**Finding the right biaxial strain in the (001) plane for a chosen mean nearest-neighbour distance in Ta3Nb3Si4 (Amm2)**

At which biaxial strain in the (001) plane does the mean nearest-neighbour distance of Ta3Nb3Si4 (Amm2) reach 2.547 Å, to within 0.001 Å? Calculations with r2SCAN in VASP 6.6.1 can answer that. Not every setting is open to calculation. Runs can be carried out at -1.6, -0.8, 0, +0.8 and +1.6 % only.

Starting at 0 %, the calculation gives 2.537 Å. The result so far is too low, and physics points the way: stretching a crystal usually moves its atoms apart. Moving accordingly to +0.8 % gives 2.542 Å.

By a linear estimate from the last two runs, the target lies near +1.60 %. The run at +1.6 %, the nearest setting available, gives 2.547 Å. With that, the target of 2.547 Å is met within the tolerance after three runs.